Target density of Bi (R-3m): scan in biaxial strain in the (0001) plane

At which biaxial strain in the (0001) plane does Bi (R-3m) reach a density of 9.51 g/cm³, within 0.01 g/cm³? This is determined by calculations with PET-OMat-S in UPET. Runs exist for -1.5, -1, -0.5 and 0 % only. Other settings are not covered.

A first calculation at 0 % gives 9.46 g/cm³.

The current value is too low. Since stretching a crystal usually lowers its density, the next setting is -0.5 %, which gives 9.52 g/cm³.

This value meets the target within the tolerance, and the search is finished after two runs.